## Tuning the change in volume per atom of Ba2HfTiO6 (P4/mmm) through the pressure

The question here is which pressure brings the change in volume per atom of Ba2HfTiO6 (P4/mmm) to -1.844 % within 0.200 %, and we address it with CHGNet 0.3.0 in the chgnet package. Runs were possible at 3, 6, 9 and 12 GPa and at no other settings, which limits the question to these points.

The first run, at 12 GPa, gives -6.194 %. With the first run at a limit of the range and its value too low, the search could move in one direction only. It turned next to 9 GPa, and the result was -4.902 %. Drawing a straight line through the last two results places the target near 1.9 GPa. The run at 3 GPa, the nearest possible setting, gives -1.792 %. This lies within the tolerance, so the search ends here.